## Locating the pressure at which Na4SrTe2F2 (P4/mmm) attains a given mean nearest-neighbour distance

Calculations with r2SCAN+D3(BJ) in VASP are used to locate the pressure at which the mean nearest-neighbour distance of Na4SrTe2F2 (P4/mmm) reaches 2.591 Å to within 0.006 Å. Runs are limited to 0, 1, 2 and 4 GPa, and no intermediate settings are available.

The first run, at 0 GPa, gives 2.611 Å. So far the value is too high. It is known that pressure usually brings the atoms closer together. The search therefore moves to 2 GPa, which gives 2.558 Å. From the last two runs, a linear estimate puts the target at roughly 0.8 GPa. The run at 1 GPa, the nearest available setting, gives 2.580 Å. None of the available settings gives a result within the tolerance of the target value. The target, 2.591 Å, lies between the results for 0 GPa and 1 GPa, which are adjacent settings. The closest result is 2.580 Å, for 1 GPa, and a straight line between the two results meets the target at about 0.6 GPa.